### Looking through crystals that contain titanium for a target value of formation energy

Target: a formation energy of −0.4523 eV/atom, within 0.0500 eV/atom, for one of 9 crystals that contain titanium. Calculations are done one at a time with PW91 in Quantum ESPRESSO 7.5. Listed here: mean nearest-neighbour distance for every candidate, taken from earlier calculations.

| candidate | mean nearest-neighbour distance (Å) |
|---|---|
| TiWGe (R3m) | 2.774 |
| HfTi2CN2 (P-3m1) | 2.178 |
| TiNb2MoN4 (P-3m1) | 2.183 |
| TiMoSi2 (Pmmm) | 2.567 |
| TiIn (P4/mmm) | 2.999 |
| TiVSi2 (Pmmm) | 2.553 |
| Ti4C3N (Pm-3m) | 2.154 |
| TiTaSi2 (Pmmm) | 2.598 |
| TiN (rock salt) | 2.123 |

Earlier results for crystals that contain titanium show that those with a larger mean nearest-neighbour distance mostly have a higher formation energy. This guides the choice. Starting with Ti4C3N, the formation energy comes out at −1.1717 eV/atom. The result lies below the target. The next candidate therefore has a larger mean nearest-neighbour distance: TiVSi2, at 2.553 Å, which gives −0.3818 eV/atom. Since the value is too high, a crystal with a smaller mean nearest-neighbour distance is chosen next. This is TiNb2MoN4, with 2.183 Å, and it gives −1.0114 eV/atom. Nothing found. The rule and the results so far put the wanted mean nearest-neighbour distance between 2.183 Å and 2.553 Å. No candidate left untried lies in that window. Nearest was TiVSi2, at −0.3818 eV/atom.